Screening films with (11-20) faces for a target electron affinity

Which of these 12 films with (11-20) faces comes to an electron affinity of 4.07 eV within 0.06 eV? Candidates are taken one at a time, with WC calculations in GPAW. The crystal structures had been relaxed beforehand with PBEsol.

The table below gives the band gap of every candidate, taken from earlier calculations.

| candidate | crystal structure | film | band gap (eV) |
|---|---|---|---|
| AlGaInP3(11-20) | P3m1 | 5.9 Å | 0.5 |
| AlP(11-20) | wurtzite | 9.7 Å | 1.8 |
| Cd2AsCl(11-20) | P3m1 | 4.4 Å | 1.8 |
| Mg3HgTe2S2(11-20) | P3m1 | 8.6 Å | 1.8 |
| Al2SbP(11-20) | R3m | 4.1 Å | 1.9 |
| GaBSb2(11-20) | R3m | 8.0 Å | 0.4 |
| LiCuBrCl(11-20) | P3m1 | 9.7 Å | 1.9 |
| Ga2AsN(11-20) | – | 7 Å, As at the surface | 0.6 |
| SrCd2SbAs(11-20) | – | 9 Å, As at the surface | 0.5 |
| LiGaO2(11-20) | R-3m | 8.7 Å | 2.6 |
| Al2GaP3(11-20) | P3m1 | 5.8 Å | 0.4 |
| AlBPN(11-20) | R3m | 9.5 Å | 1.0 |

Previous results suggest that, for films with (11-20) faces, the electron affinity is mostly smaller where the band gap is larger. Candidates are picked with this in mind. The calculation for Al2GaP3(11-20), the first candidate, gives 5.20 eV. That is too high, so a crystal with a larger band gap is next: Cd2AsCl(11-20), whose band gap is 1.8 eV. It gives 3.82 eV. Too low. Moving to a smaller band gap, we try AlBPN(11-20) (1.0 eV), which gives 4.09 eV. This crystal is the one sought, and the search ends.